We are looking for a minimum direct gap of 1.58 eV, within 0.10 eV, among 10 crystals that contain magnesium. The minimum direct gap is calculated for one crystal at a time, with PBEsol in SIESTA. A relaxation with PBE provided the crystal structures for these calculations. The candidates and their known mean atomic mass are as follows.

```
candidate	structure	mean atomic mass (u)
Mg2SiSnP4	C2	40
La2MgO4	I4/mmm	52
CaMgPt3O8	R3m	60
MgSnBi2O6	Cm	66
Mg2SiSnAs4	C2	62
MgZrAl2O6	R32	27
Mg2ZnGeO4	Amm2	31
Ba4MgZr5O15	Cmmm	51
Mg2SiSnN4	C2	31
Mg2SiGeO6	R3	25
```

Among crystals that contain magnesium, a higher mean atomic mass has mostly gone with a smaller minimum direct gap in earlier results, which tells us where to look.

First up is Mg2ZnGeO4, with a result of 1.99 eV. Since the result exceeds the target, the next candidate has a higher mean atomic mass. This is Mg2SiSnP4 (40 u), which gives 1.55 eV. The result is close enough, so the search can stop here with this crystal.